### Setting the volume per atom of ZrMoN2 (P-3m1) through the biaxial strain in the (0001) plane

Runs with PBE in Quantum ESPRESSO are to find the biaxial strain in the (0001) plane at which the volume per atom of ZrMoN2 (P-3m1) is 10.511 Å³, within 0.050 Å³. Only -4.5, -3, -1.5 and 0 % are available as settings.

First run at 0 %: 11.171 Å³. Stretching a crystal usually gives it more volume. With the value too high, this points to -1.5 %, which gives 10.920 Å³. By a linear estimate the target lies at about -3.9 %. Next run at -4.5 %, the nearest setting: 10.418 Å³. Since the target falls between -4.5 % and -1.5 %, -3 % is tried. It gives 10.667 Å³. The search ends with no setting in tolerance. The results for the neighbouring settings -4.5 % and -3 % bracket the target of 10.511 Å³. -4.5 % comes closest, at 10.418 Å³. Interpolating linearly between them gives about -3.9 %.